Using SIESTA with RPBE, we calculate the change in volume per atom of 9 point defects in crystals that contain oxygen one at a time, until one reaches 16.348 % within 0.300 %.

Earlier calculations give the distance to the site's neighbours of each candidate, listed below.

| candidate | crystal structure | defect | mean distance to neighbours (Å) |
|---|---|---|---|
| Cu2S3O12 | R-3 | Zn-doped, cell of 34 atoms | 2.14 |
| Zr3HfO8 | Pmm2 | Bi-doped, cell of 24 atoms | 2.28 |
| SnO2 | P4_2/mnm | Bi-doped, cell of 24 atoms | 2.25 |
| CrO2 | rutile | 25% Fe | 1.92 |
| BaSnO3 | cubic perovskite | 12.5% K | 3.08 |
| Ba2Zr7O16 | R-3 | Ta-doped, cell of 25 atoms | 2.04 |
| Ba2SrPbO | P4/mmm | 16.7% Zr, +3.6% biaxial strain in the (001) plane | 2.08 |
| LiAuO | I4/mmm | 25% Pb | 2.59 |
| Na6PbO5 | I4mm | 16.7% Cd | 2.25 |

Guiding the search is a trend seen earlier in point defects in crystals that contain oxygen, whose members with a larger distance to the site's neighbours mostly show a larger change in volume per atom.

A first run on Na6PbO5 with 16.7% Cd yields 5.562 %. With the result too low, we turn to LiAuO with 25% Pb, which has a larger distance to the site's neighbours (2.59 Å). Result: 16.143 %. That matches the target of 16.348 %, and the search among crystals stops here.